### The band gap of crystals that contain germanium and the search for a target value

We look among 13 crystals that contain germanium for a band gap of 1.69 eV within 0.10 eV, calculating one candidate after another with PBE+D3(BJ) in CP2K. Earlier calculations give the mean nearest-neighbour distance of each candidate:

```
candidate           mean nearest-neighbour distance (Å)
Ge3Sn (R3m)                                        2.52
ZnCu2GeTe4 (I-42m)                                 2.58
MgGeO3 (R-3)                                       1.92
GaTlGe2Te2 (R3m)                                   2.63
SiGeSn2O8 (Cmm2)                                   1.89
Ca2Hg3Ge (R-3m)                                    3.10
GeSn (zinc blende)                                 2.67
CuAg5Ge2 (Pm)                                      2.77
K3LiGe4 (Pnma)                                     2.90
CsRbGeF6 (F-43m)                                   2.14
GeSeS (Ima2)                                       2.30
GeS2 (P3_221)                                      2.25
Li2GeO3 (Cmc2_1)                                   1.81
```

Among crystals that contain germanium, a larger mean nearest-neighbour distance has mostly gone with a smaller band gap in earlier results, and the choice follows this.

The first run, for Ge3Sn, gives 0.00 eV. Too low. Next is CsRbGeF6, whose mean nearest-neighbour distance is smaller (2.14 Å). Result: 5.97 eV. Linear estimate from the last two results: mean nearest-neighbour distance about 2.41 Å. Closest remaining: GeSeS at 2.30 Å, result 0.99 eV. The last two results, joined by a straight line, point to a mean nearest-neighbour distance near 2.28 Å. GeS2, at 2.25 Å, comes nearest and gives 1.66 eV. This matches 1.69 eV within the tolerance, so this crystal is the one looked for.